The task is to find, among 9 crystals that contain magnesium, a crystal with a transverse speed of sound of 2.1 km/s, give or take 0.1 km/s. We compute the candidates one by one with MACE-MPA-0 in MACE 0.3.16. Known values of the mean atomic mass for the candidates:

| candidate | mean atomic mass (u) |
|---|---|
| CaMgH4 (P2_1/m) | 11.4 |
| CaMgHf2P4 (P4/mmm) | 68.2 |
| Sr2MgNb2PbO9 (P-3m1) | 49.1 |
| MgHfAl2O6 (P4/mmm) | 35.3 |
| MgCd (P4/mmm) | 68.4 |
| MgPbO3 (R3c) | 55.9 |
| MgCdGe2As4 (P222_1) | 72.7 |
| Mg2InCuS4 (I-42m) | 44.4 |
| MgZn2Hg2S5 (Imm2) | 71.7 |

Among crystals that contain magnesium, mean atomic mass and transverse speed of sound mostly move in opposite directions: a higher mean atomic mass tends to mean a lower transverse speed of sound. This guides our choice.

We calculate Sr2MgNb2PbO9 first and get 3.4 km/s.

This is too high, so we pick a crystal with a higher mean atomic mass: MgCdGe2As4, at 72.7 u. It gives 2.1 km/s.

This is the crystal we wanted. We stop here.